This protocol describes a search through 9 crystals of two elements for an elastic constant C13 of 175.44 GPa, within 6.00 GPa. The candidates are calculated one by one with the unnamed code at the HSE06 level. The following table gives, for each candidate, the volume per atom as found in earlier calculations.

| candidate | structure | volume per atom (Å³) |
|---|---|---|
| IrSn | P6/mmm | 19.598 |
| ZnS | wurtzite | 19.982 |
| TiO2 | rutile | 10.297 |
| AuSn | NiAs type | 23.011 |
| Nb2V | I4/mmm | 16.290 |
| CdTe | R3m | 35.355 |
| SrO | NiAs type | 16.855 |
| NbO2 | I4_1/a | 11.622 |
| V2In | I4/mmm | 15.720 |

To guide the choice, we rely on a trend seen in earlier results for crystals of two elements: where the volume per atom is larger, the elastic constant C13 is mostly lower.

We start with ZnS and obtain an elastic constant C13 of 43.12 GPa. That is too low, so a crystal with a smaller volume per atom is next: TiO2, with a volume per atom of 10.297 Å³. It gives 172.07 GPa. Hence this crystal is the one we set out to find, and the search ends.